Calculations with LDA in SIESTA were used to locate the biaxial strain in the (0001) plane at which the density of VCr3Si4 (R3) came to 5.50 g/cm³, within 0.01 g/cm³. Only the settings 0, +0.8, +1.6 and +2.4 % were available for the calculations.

A first calculation was performed at 0 % and yielded 5.61 g/cm³. The result was too high, so the next setting was taken on the side indicated by the relation that stretching a crystal usually lowers its density. +0.8 % was then calculated, giving 5.56 g/cm³. A linear estimate based on the last two runs gave about +1.76 %, and the next calculation was made at the nearest setting, +1.6 %. It gave 5.50 g/cm³. With this value within the tolerance, the search ended.